A change in volume per atom of 1.403 % is wanted, within 0.200 %. The candidates are 13 point defects in crystals that contain sulfur. Each is calculated in turn, with PBE+D3(BJ) in GPAW 26.7.0.

The distance to the site's neighbours of each candidate is known from earlier calculations. The values are listed below.

| candidate | crystal structure | defect | mean distance to neighbours (Å) |
|---|---|---|---|
| ZrHfS4 | P2/m | Bi-doped, cell of 24 atoms | 2.757 |
| Ga8Se7S | P3m1 | 14.3% As | 2.436 |
| Mo2TeSeS2 | P3m1 | Sb-doped, cell of 24 atoms | 2.789 |
| Pt2TeSe2S | Pm | 25% Bi | 2.745 |
| Ga4TeSe2S | P3m1 | Sb-doped, cell of 32 atoms | 2.651 |
| TaWSe2S2 | P3m1 | Cr-doped, cell of 24 atoms | 2.429 |
| Zr2HfSeS5 | P3m1 | Bi-doped, cell of 36 atoms | 3.111 |
| MoS2 | P6_3/mmc | Bi-doped, cell of 24 atoms | 2.865 |
| Bi4Te3S3 | R3m | Se-doped, cell of 30 atoms | 3.043 |
| Hf2TeSeS2 | Pm | Nb-doped, cell of 24 atoms | 2.526 |
| W2SeS3 | P3m1 | I-doped, cell of 36 atoms | 2.801 |
| Pt2TeSeS2 | Pm | I-doped, cell of 24 atoms | 2.690 |
| In4TeSe2S | P3m1 | 12.5% P | 2.521 |

It has been found for point defects in crystals that contain sulfur that, where the distance to the site's neighbours is larger, the change in volume per atom is mostly larger as well. This guides the search.

A first calculation is made for In4TeSe2S with 12.5% P. It gives −0.596 %. The value is too low. The next candidate, Bi-doped ZrHfS4, has a larger distance to the site's neighbours (2.757 Å). For it, 1.308 % is obtained. This crystal is accordingly the one looked for, and no further crystals are examined.